Screening point defects in crystals that contain nitrogen for a target change in volume per atom

The question was which of 10 point defects in crystals that contain nitrogen had a change in volume per atom of −2.0 %, within 0.1 %. The change in volume per atom was calculated for one candidate at a time with r2SCAN in VASP.

Earlier calculations had given the distance to the site's neighbours for each candidate, listed in the table below.

<table>
<tr><th>candidate</th><th>crystal structure</th><th>defect</th><th>mean distance to neighbours (Å)</th></tr>
<tr><td>Y3Al2InN6</td><td>P31m</td><td>16.7% O</td><td>2.20</td></tr>
<tr><td>YSc5N6</td><td>Pmmm</td><td>Hf-doped, cell of 24 atoms</td><td>2.22</td></tr>
<tr><td>La3InN</td><td>Pm-3m</td><td>12.5% C</td><td>2.59</td></tr>
<tr><td>Sc4AlN5</td><td>R-3m</td><td>20% Si</td><td>2.78</td></tr>
<tr><td>Ga2PN</td><td>P3m1</td><td>O-doped, cell of 32 atoms</td><td>2.15</td></tr>
<tr><td>Ga3AlN4</td><td>P-43m</td><td>Si-doped, cell of 32 atoms</td><td>1.78</td></tr>
<tr><td>GaN</td><td>rock salt</td><td>12.5% Co</td><td>2.07</td></tr>
<tr><td>TaNb4N5</td><td>Cm</td><td>20% O</td><td>2.25</td></tr>
<tr><td>YSc2AlN4</td><td>Cm</td><td>C-doped, cell of 32 atoms</td><td>2.27</td></tr>
<tr><td>ZrN</td><td>rock salt</td><td>12.5% C</td><td>2.28</td></tr>
</table>

The choice of candidates followed earlier results for point defects in crystals that contain nitrogen, in which a larger distance to the site's neighbours mostly came with a larger change in volume per atom.

For the first candidate, ZrN with 12.5% C, the result was 1.1 %. The value lay above the target, so GaN with 12.5% Co, with a smaller distance to the site's neighbours (2.07 Å), followed. It gave −2.1 %. With this result the crystal sought was found, and no further candidates were calculated.